At what biaxial strain in the (11-20) plane does the band gap of MgSe (wurtzite) reach 2.577 eV within 0.020 eV? Runs with AM05 in VASP settle this. The calculations rest on structures relaxed earlier with PBEsol. Calculations are available only at 0, +1.5, +3 and +4.5 %, so the answer must be chosen from these settings.

In the first run, at +3 %, the value obtained is 2.395 eV. With the value below the target and no slope available from one run, a second run is made at 0 %, giving 2.659 eV.

A straight line through the last two runs reaches the target near +0.9 %. The nearest available setting, +1.5 %, gives 2.588 eV. The target of 2.577 eV is thereby reached within the tolerance, after three runs in total.